Goal: the biaxial strain in the (001) plane at which the band gap of ZnAlGaO4 (Imma) reaches 3.15 eV, within 0.01 eV. Calculations use PBE+D3(BJ) in CP2K 2026.2. Geometry relaxation was done separately, using PBEsol. The available settings are -2.4, -1.2, 0, +1.2 and +2.4 %. No others can be run.

At 0 %, the first calculation gives 3.22 eV. Above target. With one point the trend is unknown, so -1.2 % is tried next. Result: 3.27 eV. Drawing a straight line through the two latest runs points to about +1.7 %. So the next run is at +1.2 %, which gives 3.16 eV. This is close enough. The search is complete after three runs.